For PbS (CsCl type), we search for the pressure that yields a volume per atom of 21.7 Å³, allowing a deviation of 0.1 Å³. Each trial is a calculation with r2SCAN+D3(BJ) in GPAW. The settings available for the runs are limited to 0, 1.5, 3 and 6 GPa.

We begin at 0 GPa, where the calculation yields 23.5 Å³. The result up to this point is too high. It is known that pressure lowers the volume per atom, so the setting has to be shifted accordingly, and with 3 GPa the calculation gives 22.5 Å³.

From the last two points, a straight line hits the target at about 5.4 GPa. Running at 6 GPa, as close as the settings allow, yields 21.7 Å³. This meets the target of 21.7 Å³ within the tolerance, and so the search is finished.